Pressure as a control parameter for the mean nearest-neighbour distance of In2Se2S (P3m1)

The aim was to identify the pressure at which In2Se2S (P3m1) has a mean nearest-neighbour distance of 2.638 Å, within 0.002 Å. To this end, MACE-MPA-0+D3(BJ) calculations were carried out with MACE. No runs are possible at settings other than 0, 1.5, 3 and 6 GPa.

At 0 GPa, a value of 2.665 Å was obtained.

The value obtained so far was too high. Since pressure usually brings the atoms closer together, the search moved to 3 GPa, which gave 2.637 Å.

This is within the tolerance, and the search was therefore ended.

Exactly 2.638 Å would be reached at approximately 2.89 GPa, as estimated by interpolation between the runs.